At which biaxial strain in the (001) plane does the density of AlGaIn2N4 (Pc) reach 6.144 g/cm³, within 0.010 g/cm³? This question is answered by calculations with PBEsol in VASP. The setup permits calculations at -1.6, -0.8, 0, +0.8 and +1.6 %, and no other values can be chosen.

The run at −1.6 % serves as a starting point and gives 6.255 g/cm³. The value obtained so far is too high. Since stretching a crystal usually lowers its density, the next run uses −0.8 %, which gives 6.182 g/cm³.

The direction is correct, yet the step was too small. We proceed to 0 % and obtain 6.110 g/cm³. Although the target of 6.144 g/cm³ lies between the results for −0.8 % and 0 %, which are adjacent among the available settings, neither is close enough. Setting 0 % comes closest, with 6.110 g/cm³. Interpolating linearly, the target would be reached at about −0.38 %.

All of the runs discussed so far are collected in the following table, in the order of execution.

| strain (%) | density (g/cm³) |
|---|---|
| −1.6 | 6.255 |
| −0.8 | 6.182 |
| 0 | 6.110 |